Finding a suitable longitudinal speed of sound among crystals of two elements

The task is to find, among 17 crystals of two elements, a crystal whose longitudinal speed of sound is 5.6 km/s, to within 0.1 km/s. Each candidate is calculated in turn with PBEsol in VASP 6.6.1.

The mean atomic mass is already known for every candidate and is listed in the table below.

| candidate | mean atomic mass (u) |
|---|---|
| Ni3Ir (Pmm2) | 92.07 |
| NiSe (zinc blende) | 68.83 |
| MoSi2 (P6_222) | 50.71 |
| BeCu (CsCl type) | 36.28 |
| AgPt (P-3m1) | 151.48 |
| Ag3Pt (P6_3/mmc) | 129.67 |
| CaPd2 (cubic Laves) | 84.31 |
| GeS (rock salt) | 52.34 |
| NbPd2 (Immm) | 101.92 |
| Ni3Ru (Cu3Au type) | 69.29 |
| Ti2Cd (I4/mmm) | 69.38 |
| PdTe2 (CdI2 type) | 120.54 |
| CuBr (zinc blende) | 71.72 |
| Mg3Bi2 (P-3m1) | 98.17 |
| TaPd2 (Immm) | 131.26 |
| SrPb3 (Cu3Au type) | 177.30 |
| Nb2Cu (P4/mmm) | 83.12 |

The choice is guided by earlier results for crystals of two elements. In these, a higher mean atomic mass mostly comes with a lower longitudinal speed of sound.

We begin with CaPd2. Its longitudinal speed of sound comes out as 4.7 km/s. That is too low, so the next candidate should have a lower mean atomic mass: GeS, at 52.34 u. It gives 5.6 km/s. This matches the target within the tolerance, so this crystal is the one we were looking for.